### Selection among crystals of space group P6_3mc that contain phosphorus by volume per atom

The aim is to identify which of 8 crystals of space group P6_3mc that contain phosphorus has a volume per atom of 23.6 Å³, within 0.2 Å³. The volume per atom is calculated for one candidate at a time, using GFN1-xTB in tblite.

The mean atomic mass is already known for each candidate and is listed in the following table.

| candidate | mean atomic mass (u) |
|---|---|
| Al4As3P | 45.5 |
| B4P3N | 18.8 |
| Al4AsP3 | 34.5 |
| In3AsP2 | 80.2 |
| In3As2P | 87.5 |
| Al3As2P | 43.6 |
| Ga2InP3 | 57.9 |
| Ga3As2P | 65.0 |

In earlier results for crystals of space group P6_3mc that contain phosphorus, those with a higher mean atomic mass have mostly shown a larger volume per atom. The search makes use of this relation when selecting candidates.

The first candidate is Al4As3P, whose volume per atom comes out as 21.5 Å³. Since the result falls short of the target, the next candidate should have a higher mean atomic mass. Ga2InP3, at 57.9 u, is selected and yields 23.5 Å³. This crystal is therefore the one sought, and the search ends after two runs.